Task: find the strain along [0001] under uniaxial stress at which ZnS (wurtzite) has a mean nearest-neighbour distance of 2.336 Å (tolerance 0.002 Å). Method: PET-OMat-S, in UPET. Restriction: the setting is limited to -3, -2, -1 and 0 %.

First run, at 0 %: 2.359 Å. It is known that stretching a crystal usually moves its atoms apart. With the value too high, the search moves to -1 %, which gives 2.351 Å.

The linear estimate is about -2.9 %, and the nearest setting available is -3 %. It gives 2.333 Å. Between -3 % and -1 % the result crosses the target. Run at -2 %: 2.341 Å. No setting meets the target. The neighbouring settings -3 % and -2 % give results on either side of 2.336 Å, but neither lies within the tolerance. The closer is -3 %, with 2.333 Å. Linear interpolation between the two results reaches the target at about -2.6 %.